The question was which of 10 crystals that contain zirconium had an effective electron mass of 1.221 mₑ, within 0.040 mₑ. The effective electron mass was calculated for one candidate at a time with GLLB-SC in GPAW. All crystals were taken in structures that had already been relaxed with PBEsol. Below, each candidate is listed with its band gap, taken from earlier calculations.

```
candidate	structure	band gap (eV)
ZrHf3O8	Amm2	7.6
ZrZnAl2N4	Pm	4.1
Ba3ZrTi2O9	Cmm2	4.4
Zr3SnC4	P-43m	1.2
ZrSiC2	R3m	2.0
ZrS2	P4_2/nmc	1.8
ZrHfO4	Pmmn	7.4
ZrHfN2F2	P-4m2	6.2
Zr2SiGe3N8	Cm	2.2
ZrWMoO8	Cm	5.1
```

The search was guided by a trend seen earlier for crystals that contain zirconium: where the band gap was larger, the effective electron mass was mostly larger as well. ZrZnAl2N4 was calculated first. Its effective electron mass was 0.364 mₑ. A candidate with a larger band gap was needed because the result was too low. ZrHf3O8, with 7.6 eV, gave 1.196 mₑ. This was the crystal sought, and the search ended after two runs.